### Target band gap among crystals that contain oxygen

The aim is to find, among 13 crystals that contain oxygen, a crystal whose band gap is 4.06 eV within 0.20 eV. Each candidate is calculated in turn with PBEsol in Quantum ESPRESSO.

The mean nearest-neighbour distance of each candidate is known from earlier calculations. The values are listed below.

```json
[
  {"candidate": "RuBiO3 (R3c)", "mean nearest-neighbour distance (Å)": 2.0976},
  {"candidate": "NbVSe2O2 (Cmmm)", "mean nearest-neighbour distance (Å)": 2.1546},
  {"candidate": "Zr2HfTiO8 (P-1)", "mean nearest-neighbour distance (Å)": 2.0114},
  {"candidate": "AlHgO2 (R-3m)", "mean nearest-neighbour distance (Å)": 2.1423},
  {"candidate": "CaHfAl2O6 (R32)", "mean nearest-neighbour distance (Å)": 1.9311},
  {"candidate": "Ta2O5 (C2/c)", "mean nearest-neighbour distance (Å)": 1.9003},
  {"candidate": "Ca2PtRhO6 (C2/m)", "mean nearest-neighbour distance (Å)": 2.0611},
  {"candidate": "Hf2TiSiO8 (Imm2)", "mean nearest-neighbour distance (Å)": 1.8778},
  {"candidate": "SiGeO4 (I-4m2)", "mean nearest-neighbour distance (Å)": 1.7958},
  {"candidate": "KScHf2O6 (Amm2)", "mean nearest-neighbour distance (Å)": 2.0751},
  {"candidate": "MgZn3Ge2O8 (R-3m)", "mean nearest-neighbour distance (Å)": 1.8746},
  {"candidate": "ZrGe2O6 (C222)", "mean nearest-neighbour distance (Å)": 1.7641},
  {"candidate": "LaAgO3 (cubic perovskite)", "mean nearest-neighbour distance (Å)": 2.1883}
]
```

Earlier results for crystals that contain oxygen show that those with a larger mean nearest-neighbour distance mostly have a smaller band gap. This guides the choice among the candidates.

The search starts with KScHf2O6, which gives 3.49 eV.

Too low a result calls for a smaller mean nearest-neighbour distance. The candidate Zr2HfTiO8, at 2.0114 Å, gives 2.52 eV.

Against expectation, the result for Zr2HfTiO8 is further from the target. The mean nearest-neighbour distance gives only a rough guide. Since the value is too low, Hf2TiSiO8 is taken next for its smaller mean nearest-neighbour distance of 1.8778 Å. The result is 2.29 eV.

Hf2TiSiO8 does not follow the rule of thumb, as its result moved away from the target. Other factors besides the mean nearest-neighbour distance play a role. Since the value is too low, ZrGe2O6 is taken next for its smaller mean nearest-neighbour distance of 1.7641 Å. The result is 4.16 eV.

This crystal meets the target within the tolerance. The search is complete.